Which of 16 single layers that contain bromine has an electron affinity of 4.341 eV, within 0.090 eV? The electron affinity is calculated with HSE06@PBE in GPAW, one candidate at a time. Structure relaxation was done separately, with PBEsol, ahead of the calculations reported here.

Each candidate's band gap is available from earlier work, summarised here:

```
candidate  band gap (eV)
Mg2GeBr6           4.023
GeBr2              3.148
HgPbBr4            2.901
HgGeBr6            2.484
Sb2BrClO2          2.775
ZrBrN              2.850
ZnGeBr6            2.619
Mg2PbBr6           4.171
BiBr3              3.810
CdHgBr4            3.418
ZnSnI2Br4          2.518
ZnSnI4Br2          2.031
CaGeBr5Cl          2.917
Mg2SnBr6           3.706
In4BrCl3           3.142
ZnSiBr6            3.618
```

The choice is guided by a trend seen earlier for single layers that contain bromine: those with a larger band gap tend to have a smaller electron affinity.

The search opens with CaGeBr5Cl, and the result is 5.122 eV. That is too high, so a crystal with a larger band gap is next: CdHgBr4, whose band gap is 3.418 eV. It gives 4.297 eV. After two runs, the answer is CdHgBr4, whose result of 4.297 eV meets the target of 4.341 eV.